# Search over strain along [0001] under uniaxial stress for a specified volume per atom of SiC (P3m1)

Using MACE-MPA-0 in MACE, runs on SiC (P3m1) are made at several values of strain along [0001] under uniaxial stress until the volume per atom comes to 10.98 Å³, within 0.02 Å³. The accessible settings are limited to 0, +1.5, +3 and +4.5 %, and the answer is therefore confined to these values.

A first calculation was made at 0 %. It gave 10.57 Å³. It is known that stretching a crystal usually gives it more volume. As the present value is too low, the search moved to +3 %, which gave 10.83 Å³. According to a linear estimate based on the last two runs, the target lies at about +4.7 %. The nearest possible setting is +4.5 %, and it gave 10.97 Å³. The result agrees with the target of 10.98 Å³ within the tolerance, so no further runs are needed. The search took three runs.